### A target maximum zone-centre phonon frequency without LO shift among crystals of space group P4mm

The target is a maximum zone-centre phonon frequency without LO shift of 606.80 cm⁻¹, with a tolerance of 10.00 cm⁻¹, and the candidates are 11 crystals of space group P4mm. Their maximum zone-centre phonon frequency without LO shift is calculated one by one with PBE+D3(BJ) in the unnamed plane-wave code.

Earlier calculations provide the volume per atom of each candidate, and the table below summarises them.

| candidate | volume per atom (Å³) |
|---|---|
| KBiO2 | 17.6 |
| LaBiI2O2 | 25.1 |
| ZrZnBr2O2 | 17.9 |
| ZrPbBr2O2 | 20.5 |
| Ni2TeSe | 18.0 |
| MgGeO3 | 11.4 |
| MgSnO2 | 17.2 |
| GaCuO2 | 12.4 |
| Cu2TeS | 18.3 |
| KNbO3 | 13.1 |
| SrZrBr2O2 | 20.2 |

Earlier results suggest a useful rule for crystals of space group P4mm: where the volume per atom is larger, the maximum zone-centre phonon frequency without LO shift is mostly lower. The search followed this rule in choosing candidates.

As a starting point, MgGeO3 is calculated, giving a maximum zone-centre phonon frequency without LO shift of 753.75 cm⁻¹. As this is above the target, the next candidate is MgSnO2, whose volume per atom of 17.2 Å³ is larger. Its calculation yields 591.50 cm⁻¹. This is too low, so a crystal with a smaller volume per atom is tried next: KNbO3, whose volume per atom is 13.1 Å³. It gives 604.90 cm⁻¹. This value meets the target within the tolerance, so this crystal is the one being looked for.